How we set the lattice parameter b of Ga3AsP2 (Cc) by changing the share of Ga replaced by In

We used UPET with PET-OMat-S to work out which share of Ga replaced by In gave Ga3AsP2 (Cc) a lattice parameter b of 12.2053 Å, allowing 0.0500 Å either way. Only the settings 0, 33.3, 66.7, 83.3 and 100 % are admissible for the calculations.

We opened with a run at 100 %. It returned 12.8055 Å. That first run, at the outermost setting, gave a value that was too high. Nothing lay past it, so we went the other way to 83.3 %, and the result was 12.6433 Å. The linear estimate from the last two runs put the target at about 38 %, so we went to 33.3 %, the nearest available setting. That gave 12.1819 Å. So we had hit the target within the tolerance and stopped.